**Which biaxial strain in the (010) plane gives HfTi3O8 (Cm) the wanted density**

To find the biaxial strain in the (010) plane that gives HfTi3O8 (Cm) a density of 4.906 g/cm³ within 0.010 g/cm³, I ran PBEsol calculations in SIESTA 5.4.2. The available settings for runs are -1.2, 0, +1.2 and +2.4 %, and no others.

Run one, at 0 %: 4.983 g/cm³. The value so far is too high. Since stretching a crystal usually lowers its density, the next run was +1.2 %, which gave 4.912 g/cm³. This lies within the tolerance of the target, which ends the search.